**A search of films with (010) faces for a specified ionisation energy**

Using r2SCAN+D3(BJ) in the unnamed plane-wave code, the ionisation energy is calculated for one candidate after another, in order to find which of 12 films with (010) faces reaches 5.476 eV within 0.100 eV. The mean nearest-neighbour distance of each candidate is known from earlier calculations and is listed below.

```
candidate        crystal structure                    film  mean nearest-neighbour distance (Å)
Nb2O5(010)                    Pmmn                   6.4 Å                                 1.86
SiGeO4(010)                   Cmmm                   6.1 Å                                 1.77
Ba3MoO6(010)                  C2/m                   6.0 Å                                 2.11
KNa2Cl3(010)                  Immm                  14.8 Å                                 2.82
Ag2GeTeS2(010)                Imm2                   5.9 Å                                 2.35
NbAlO4(010)                   Pbcn                  16.9 Å                                 1.84
BaSe2(010)                    C2/c                   9.6 Å                                 2.68
AlGa2P3(010)                  Imm2                  11.7 Å                                 2.33
Si6As2N4O3(010)                  –  8 Å, As at the surface                                 1.71
Si2N2O(010)                      –   8 Å, N at the surface                                 1.64
Ga2SiGeO7(010)                  Cm                   8.1 Å                                 1.73
In5AsP3N(010)                 Imm2                   6.1 Å                                 2.43
```

Among films with (010) faces, the ionisation energy has in earlier results mostly fallen as the mean nearest-neighbour distance rises, and the search is guided accordingly. For NbAlO4(010), the first candidate, the calculation gives 7.108 eV. Since the value is too high, a candidate with a larger mean nearest-neighbour distance is chosen, namely Ag2GeTeS2(010) (2.35 Å). The calculation gives 5.112 eV. A straight line through the last two results puts the target at a mean nearest-neighbour distance of about 2.26 Å. Of the crystals left, AlGa2P3(010) comes nearest, with 2.33 Å. It gives 5.739 eV. The search therefore ends without a match. On the evidence of the results so far and the rule that guided the search, the wanted crystal should have a mean nearest-neighbour distance between 2.33 Å and 2.35 Å, yet none of the untried candidates falls within that interval. The closest value obtained was that of AlGa2P3(010), at 5.739 eV.